Our goal is a crystal with a Debye temperature of 684 K, within 30 K, chosen from 13 crystals of two elements. The calculations use MACE-MPA-0 in MACE 0.3.16, and we run them for one candidate at a time. For each candidate, the mean nearest-neighbour distance is already known from earlier calculations. The table that follows lists them.

```
candidate	mean nearest-neighbour distance (Å)
TaMo7 (C2/m)	2.737
SnC7 (P-43m)	1.683
SrGe4 (I4/mmm)	2.804
AgSn3 (P-6m2)	3.114
NbN (I4_1md)	2.232
AlGa (R-3m)	2.886
VO2 (rutile)	1.908
TiNb (Cmmm)	2.832
ThN (rock salt)	2.593
Ni4Rh (Immm)	2.480
AlN (wurtzite)	1.905
CuIr (P4/mmm)	2.658
Co5Pd2 (C2/m)	2.483
```

Earlier results for crystals of two elements show that those with a larger mean nearest-neighbour distance mostly have a lower Debye temperature. We can use this to guide our choice among the candidates. To begin, we calculate Ni4Rh and obtain a Debye temperature of 464 K. Since the value is too low, a crystal with a smaller mean nearest-neighbour distance is chosen next. This is NbN, with 2.232 Å, and it gives 670 K. This lies close enough to 684 K, so the search ends with this crystal after two runs.